The mean nearest-neighbour distance of Cd4TeS3 (Amm2) should reach 2.615 Å, within 0.001 Å. The biaxial strain in the (010) plane needed for this is found from PET-OMat-S calculations in UPET. Calculations are available only at the following settings: 0, +1, +2 and +3 %.

The search begins at +3 %, with a result of 2.630 Å.

It is known that stretching a crystal usually moves its atoms apart. As the value is too high, the search moves to +1 % and obtains 2.617 Å.

The last step fell short of the target, so the search continues to 0 %, which gives 2.610 Å.

Between the adjacent settings 0 % and +1 % the result passes through 2.615 Å, but neither setting gives a value within the tolerance. The best available choice is +1 %, at 2.617 Å. The target would be reached at about +0.7 % on a straight line between the two results.

The complete sequence of runs is summarised below.

```
strain (%)	mean nearest-neighbour distance (Å)
3	2.630
1	2.617
0	2.610
```